Progress on a search of crystals of space group Immm by formation energy

This search covers 9 crystals of space group Immm. The aim is a formation energy of -0.4075 eV/atom, with a tolerance of 0.0600 eV/atom, and the formation energy is computed with PBE in VASP for one candidate at a time. Previous calculations supply the mean nearest-neighbour distance of each candidate. They are summarised in the following table.

```
candidate   mean nearest-neighbour distance (Å)
Cs2TaAsP                                  2.905
Hf2TiO6                                   2.135
Cs2ZrAsP                                  2.985
TiRu2GeO8                                 1.933
Sn5SeS4                                   2.922
ScTiB4                                    2.002
Nb5C2N3                                   2.198
SiGeSn6O16                                1.964
Pt2Mo                                     2.746
```

Earlier results for crystals of space group Immm show that those with a larger mean nearest-neighbour distance mostly have a higher formation energy. We use this to guide the choice of candidates.

We started with Cs2TaAsP, which gives -0.0068 eV/atom. Since the value is too high, we picked Pt2Mo, which has a smaller mean nearest-neighbour distance of 2.746 Å. The result is -0.3738 eV/atom. This crystal is the one we were looking for, so the search stops here.